This section searches 8 films with (111) faces that contain iron for a maximum atomic spin moment of 2.81 μB, with a tolerance of 0.02 μB. We compute the maximum atomic spin moment of one candidate after another with PBE in GPAW. The starting point is the mean nearest-neighbour distance of each candidate, which earlier calculations supply as follows.

| candidate | crystal structure | film | mean nearest-neighbour distance (Å) |
|---|---|---|---|
| Fe(111) | bcc | 9.8 Å | 2.4059 |
| Fe3Pd(111) | Cu3Au type | 8.6 Å | 2.5943 |
| Fe2Au(111) | – | 7 Å, Fe at the surface | 2.7628 |
| Fe3Si(111) | Cu3Au type | 4.1 Å | 2.4788 |
| AlFeCu6(111) | – | 8 Å, Fe at the surface | 2.5723 |
| Fe3Pt(111) | Cu3Au type | 4.3 Å | 2.6108 |
| Fe2Ag(111) | – | 7 Å, Fe at the surface | 2.7811 |
| Fe2Ni3(111) | – | 10 Å, Fe at the surface | 2.4879 |

Among films with (111) faces that contain iron, a larger mean nearest-neighbour distance mostly goes with a larger maximum atomic spin moment, as earlier results show. The search uses this relation to choose its candidates.

The search starts with Fe2Au(111). Its maximum atomic spin moment is 2.98 μB. We are above the target and move to Fe3Pt(111), whose mean nearest-neighbour distance of 2.6108 Å is smaller. This gives 2.89 μB. A linear estimate from the last two results places the target near a mean nearest-neighbour distance of 2.4757 Å. We take Fe3Si(111), the closest of those left at 2.4788 Å, and obtain 2.27 μB. The last two results, joined by a straight line, point to a mean nearest-neighbour distance of about 2.5938 Å. Of the candidates left, Fe3Pd(111) (2.5943 Å) comes closest, and its calculation returns 2.83 μB. With this crystal the search reaches its goal. It takes four runs in all.